### Searching crystals that contain tantalum for a wanted volume per atom

This entry follows a search through 15 crystals that contain tantalum for a volume per atom of 13.89 Å³, within 0.30 Å³. Each candidate is calculated in turn with r2SCAN-L, using VASP. The table below gives the known mean atomic mass of each candidate.

| candidate | mean atomic mass (u) |
|---|---|
| TiTa2Si2 (P4/mbm) | 93.19 |
| Zr3TaC4 (Pm-3m) | 62.83 |
| Ta3Pd (Pm-3n) | 162.32 |
| TaWMo4 (Cmmm) | 124.77 |
| TiTa2Mo3 (P4/mmm) | 116.27 |
| Ta3Ir (Pm-3n) | 183.77 |
| TiTa3N4 (P-6m2) | 80.84 |
| TiTaN (P4/nmm) | 80.94 |
| TaNbCN (R3m) | 74.97 |
| Ta2AlW (P4_2/mmc) | 143.18 |
| TaNbCN (Pmm2) | 74.97 |
| HfTaCN (R3m) | 96.36 |
| TaNb3C4 (Pm-3m) | 63.46 |
| TiTaCN (Pmm2) | 63.71 |
| Ta2C (CdI2 type) | 124.64 |

Since earlier results for crystals that contain tantalum show a higher mean atomic mass mostly going with a larger volume per atom, the search follows that pattern when choosing candidates.

We start with TiTa3N4, which gives 10.66 Å³.

Since that is too low, we pick Ta2C, whose mean atomic mass is higher at 124.64 u. Its result is 13.89 Å³.

This crystal is the one we were after, and the search ends.